We search 10 crystals that contain cadmium for a mean nearest-neighbour distance of 2.8193 Å, within 0.0300 Å, calculating one candidate at a time with LDA in SIESTA 5.4.2.

The following list gives the known mean atomic mass for all candidates.

| candidate | structure | mean atomic mass (u) |
|---|---|---|
| Cd2SeS | R3m | 83.96 |
| ZnCdGeO4 | Imma | 44.92 |
| CdAg7 | Cmmm | 108.44 |
| CdSn5O6 | Pmm2 | 66.83 |
| HfCdO3 | C2/m | 67.78 |
| CdSnO2 | P4mm | 65.78 |
| CdSiAs2 | I-42d | 72.58 |
| MgZnCd2S4 | Pm | 55.34 |
| MnZnCdTe3 | Imm2 | 102.59 |
| CdAgSb | half-Heusler | 114.01 |

Within crystals that contain cadmium, those with a higher mean atomic mass have in earlier results mostly shown a larger mean nearest-neighbour distance, so the mean atomic mass serves as a guide when choosing among the candidates. The first candidate is Cd2SeS, whose mean nearest-neighbour distance comes out at 2.5274 Å. That is too low, so the next candidate should have a higher mean atomic mass: CdAg7, with 108.44 u, which gives 2.8395 Å. This is the crystal we were looking for, so the search ends here after two runs.